The band gap of Li4CrMoO8 (Amm2) was calculated with CP2K at the PBE level for several values of the strain along [010] under uniaxial stress, until a value of 2.59 eV was reached within 0.01 eV. All calculations were performed on geometries previously relaxed with PBEsol. Runs can be performed only at the settings -2.4, -1.6, -0.8 and 0 %, and no intermediate values are accessible.

The search was started at -0.8 %, where 2.65 eV was found.

A second run at -1.6 % was made to determine the direction, since the first value was too high. It yielded 2.63 eV.

The last step went in the right direction but not far enough, so -2.4 % was tried next. It gave 2.59 eV.

The deviation from the target of 2.59 eV is smaller than the tolerance, and the search was stopped at this point.